Candidates are taken from 11 crystals of space group P-6m2 and calculated one by one with LAMMPS at the EAM level, until one has a mean nearest-neighbour distance within 0.0200 Å of 2.5427 Å.

Mean atomic mass of the candidates, known in advance:

<table>
<tr><th>candidate</th><th>mean atomic mass (u)</th></tr>
<tr><td>FePt9</td><td>181</td></tr>
<tr><td>Co3Pd</td><td>71</td></tr>
<tr><td>MgPb2</td><td>146</td></tr>
<tr><td>Co2AgAu</td><td>106</td></tr>
<tr><td>TiAu</td><td>122</td></tr>
<tr><td>FeCo2Ni</td><td>58</td></tr>
<tr><td>Al7Cu</td><td>32</td></tr>
<tr><td>Cu7Au</td><td>80</td></tr>
<tr><td>Fe2CoPd</td><td>69</td></tr>
<tr><td>Al3Cu3Pt2</td><td>83</td></tr>
<tr><td>Au2PdPt</td><td>174</td></tr>
</table>

Earlier results for crystals of space group P-6m2 show that those with a higher mean atomic mass mostly have a larger mean nearest-neighbour distance. This guides the choice of candidates. FeCo2Ni is calculated first. Result: 2.5054 Å. The result falls short of the target. The next choice, Fe2CoPd, has a higher mean atomic mass of 69 u and gives 2.5325 Å. This crystal fits the search, which ends after two runs.